We want the thickness of a film with (11-20) faces at which Ga2BiSb (R3m) has an ionisation energy of 4.40 eV. A deviation of up to 0.02 eV is acceptable. The calculations use r2SCAN in the unnamed plane-wave code. Only the settings 4.5, 6.7, 9 and 11.2 Å are open to us.

At 4.5 Å, the first run yields 4.77 eV. The search starts at the edge of the range of settings. That first value is already too high. So every remaining candidate lies on one side. Next comes 9 Å. The result is 4.44 eV.

The last step helped but fell short. Going on to 11.2 Å gives 4.40 eV. The target was 4.40 eV. This result lies within the tolerance, so we stop after three runs.